Control of lattice parameter c in ZnAg2SiO4 (Pc) by share of O replaced by S

The objective is a lattice parameter c of 9.9771 Å for ZnAg2SiO4 (Pc), to within 0.0100 Å, by adjusting the share of O replaced by S. Each run is a PBEsol calculation in VASP. Only the following settings can be evaluated: 0, 25, 62.5, 87.5 and 100 %.

An initial run is made at 25 % and gives 9.1343 Å. With the value too low and only one run available, the correct direction is unknown. A run at 0 % gives 8.7362 Å.

The linear estimate based on the last two runs is approximately 78 %. The closest setting that can be used is 87.5 %, and it yields 9.9756 Å. The result agrees with the target of 9.9771 Å within the tolerance, so no further runs are needed.